RPA@r2SCAN calculations in VASP 6.6.1, one candidate at a time, seek a formation energy of -1.8465 eV/atom (within 0.0900 eV/atom) among 9 crystals that contain scandium. Geometries come from a prior relaxation with r2SCAN. Known mean atomic mass of the candidates:

| candidate | structure | mean atomic mass (u) |
|---|---|---|
| ScGaN2 | R-3m | 35.67 |
| LiScO2 | P6_3/mmc | 20.97 |
| ScIn3N4 | P-43m | 55.68 |
| ScAgO2 | R-3m | 46.21 |
| ScPdSb | half-Heusler | 91.05 |
| ScAuO2 | P6_3/mmc | 68.48 |
| Sc2TaN3O | Immm | 46.98 |
| ScInN2 | P-4m2 | 46.95 |
| ScAlO3 | R3c | 23.99 |

The choice is guided by earlier results for crystals that contain scandium: where the mean atomic mass is higher, the formation energy is mostly higher as well.

The search starts with ScInN2, whose formation energy comes out as -0.8554 eV/atom. The result is too high, so ScAlO3 follows, with a lower mean atomic mass of 23.99 u. It yields -3.5795 eV/atom. A straight line through the last two results puts the target at a mean atomic mass of about 38.60 u. Of those left, ScGaN2 comes nearest (35.67 u) and gives -1.1008 eV/atom. Mean atomic mass of the wanted crystal, as inferred from the results and the search rule: between 23.99 u and 35.67 u. No untried candidate lies in this range, so the search stops here. The closest value, -1.1008 eV/atom, belongs to ScGaN2.